Setting the band gap of Na2HgO2 (I4/mmm) through the biaxial strain in the (001) plane

The biaxial strain in the (001) plane is sought at which the band gap of Na2HgO2 (I4/mmm) reaches 1.652 eV, within 0.004 eV. This is answered by calculations with PBE+D3 in CP2K. Available settings: -4.5, -3, -1.5 and 0 %. No other settings can be run.

The search is started at -4.5 %. The result is 1.577 eV.

Too low a value was returned by the first run. That run had been made at an extreme setting. For this reason the remaining candidates all lie on one side, and -3 % is taken next. The result is 1.614 eV.

A straight line through the last two results points to about -1.5 %. The closest available setting, -1.5 %, gives 1.642 eV.

The direction was right, but the step was too short. The next run is made at 0 %. The result is 1.663 eV.

The target of 1.652 eV is bracketed by -1.5 % and 0 %. These settings are neighbours, so nothing lies between them. Neither result is within the tolerance. -1.5 % gives the closest value, 1.642 eV. The estimate from a straight line between the two is about -0.8 %.